# Searching over the biaxial strain in the (010) plane for a wanted in-plane stress of RuWO4 (Cmmm)

At which biaxial strain in the (010) plane does the in-plane stress of RuWO4 (Cmmm) reach -13.405 GPa? We allow a tolerance of 1.000 GPa and find the answer with PBE calculations in CP2K. We cannot choose any setting we like here. The only ones we can run are -2, -1, +1 and +2 %.

To start, we run the calculation at -1 %. It gives -6.598 GPa. At this point the result is too high. Here a basic fact helps us: more stretching needs more tensile stress. Following it, we choose -2 % for the next run and obtain -14.030 GPa. This is close enough to the target of -13.405 GPa, so the search ends after two runs.